**The biaxial strain in the (0001) plane required for a target minimum direct gap in AlBiO3 (R3m)**

The aim was to find the biaxial strain in the (0001) plane for which the minimum direct gap of AlBiO3 (R3m) equals 3.657 eV within 0.008 eV. All runs used r2SCAN in GPAW. Calculations are available only at the following settings: -1.5, 0, +1.5 and +3 %.

The first run, at 0 %, gives 3.561 eV. This lies below the target. A second run at -1.5 %, needed to determine the direction of change, yields 3.500 eV. The straight line through the last two points meets the target at roughly +2.4 %. We therefore ran +3 %, the nearest available setting, and obtained 3.657 eV. With the target of 3.657 eV reproduced within the tolerance, the search is complete.